# The density of Ba3In2O6 (I4/mmm) as a function of strain along [001] under uniaxial stress

At what strain along [001] under uniaxial stress is the density of Ba3In2O6 (I4/mmm) equal to 6.440 g/cm³, within 0.008 g/cm³? We settle this with PBEsol calculations in Quantum ESPRESSO 7.5. Keep in mind that the runs are limited to -2.4, -1.2, 0, +1.2 and +2.4 %.

We start at 0 % and get 6.505 g/cm³. So far the result is too high. We know that stretching a crystal usually lowers its density. That points us to +1.2 %, and this run gives 6.464 g/cm³. Drawing a straight line through the last two results, we expect the target at about +1.9 %. At +2.4 %, the nearest setting we can use, the result is 6.423 g/cm³. So the search ends without a match. Between +1.2 % and +2.4 % the result crosses 6.440 g/cm³, yet both results miss the tolerance. We report +2.4 %, which gives 6.423 g/cm³, as the closest. A linear estimate puts the target at about +1.9 %.